Among 14 crystals of space group P-4m2, we look for a maximum zone-centre phonon frequency without LO shift of 266.8 cm⁻¹ within 20.0 cm⁻¹, computing each candidate with SevenNet-0 in SevenNet.

Before the search starts, we list the bulk modulus of each candidate from earlier calculations.

<table>
<tr><th>candidate</th><th>bulk modulus (GPa)</th></tr>
<tr><td>Zr2HfNbO8</td><td>158</td></tr>
<tr><td>Th2BiPTe2</td><td>71</td></tr>
<tr><td>Gd2AuSb4</td><td>65</td></tr>
<tr><td>Al2RuMo5</td><td>241</td></tr>
<tr><td>Si7Ge</td><td>88</td></tr>
<tr><td>GaIn2Cu3Se6</td><td>52</td></tr>
<tr><td>La2MnCoSi2</td><td>66</td></tr>
<tr><td>GaInAs2</td><td>48</td></tr>
<tr><td>ZnCdO2</td><td>113</td></tr>
<tr><td>LaCeCd3Pb3</td><td>52</td></tr>
<tr><td>Fe3Co2Ni7</td><td>163</td></tr>
<tr><td>In2SbP</td><td>41</td></tr>
<tr><td>HfNbO4</td><td>152</td></tr>
<tr><td>La2Ti3AuSi4</td><td>108</td></tr>
</table>

The choice follows a trend seen in earlier results for crystals of space group P-4m2. Those with a higher bulk modulus mostly also have a higher maximum zone-centre phonon frequency without LO shift. We start with Zr2HfNbO8. The calculation gives 592.5 cm⁻¹. Too high. Next comes In2SbP, with a lower bulk modulus of 41 GPa. We obtain 260.4 cm⁻¹. We accept In2SbP, which gives 260.4 cm⁻¹ and thus meets the target after two runs.